## Finding a crystal with a set shear modulus among crystals that contain strontium

Which of 17 crystals that contain strontium had a shear modulus of 81.96 GPa, within 3.00 GPa? We calculated one candidate after another with PBEsol in the unnamed code. Values of formation energy for all candidates were already available from earlier calculations:

| candidate | structure | formation energy (eV/atom) |
|---|---|---|
| BaNa3Sr2P3 | Amm2 | -0.8159 |
| Ba2SrF6 | P-3m1 | -3.9127 |
| SrVBi2 | I4/mmm | -0.2270 |
| Sr2HfTiO6 | Amm2 | -3.3050 |
| Sr2VMnO6 | P4/mmm | -2.6343 |
| Sr6GeSN2 | P4/mmm | -0.8622 |
| SrHf2PbO6 | P4/mmm | -2.9577 |
| SrNiF6 | R-3m | -2.4466 |
| Sr2MgS3 | P-3m1 | -1.9165 |
| Sr2Ca2BiSbO | I4mm | -1.6574 |
| BaSr3CaO5 | Cm | -2.7712 |
| SrEuMg4Sb4 | P2/m | -0.7560 |
| BaSrZr2O6 | Pmm2 | -3.3531 |
| Sr3P2O8 | R-3m | -2.9894 |
| SrCdGe | P-6m2 | -0.4555 |
| Sr3Zr2TiO9 | Cmmm | -3.2963 |
| Sr2Li2SeSF2 | P4mm | -2.5187 |

For crystals that contain strontium, a higher formation energy had mostly come with a lower shear modulus in earlier results, so the search followed that trend.

1. The first candidate was Sr2Ca2BiSbO, with a shear modulus of 32.18 GPa.
2. The result was below the target, so BaSrZr2O6 came next, at a lower formation energy of -3.3531 eV/atom. It gave 81.00 GPa.

With this result the crystal was identified, and the search was complete.